Share of Y replaced by Sc needed to reach a target mean nearest-neighbour distance for YSb (rock salt)

Sought here is the share of Y replaced by Sc that gives YSb (rock salt) a mean nearest-neighbour distance of 3.06 Å within 0.01 Å. The values come from PET-OMAD-S in UPET 0.3.1. At settings other than 0, 25, 50, 75 and 100 %, no runs can be done.

First run: 100 %, giving 2.90 Å.

With the first run at a limit of the range and its value too low, the remaining choices all lie on one side. The run at 75 % yields 2.95 Å.

From the last two results, a straight line suggests roughly 20 %. The nearest choice is 25 %, which gives 3.03 Å.

By a linear estimate, the target lies at about 6 %. Running at the nearest setting, 0 %, yields 3.06 Å.

The target of 3.06 Å is met within the tolerance, and the search is complete after four runs.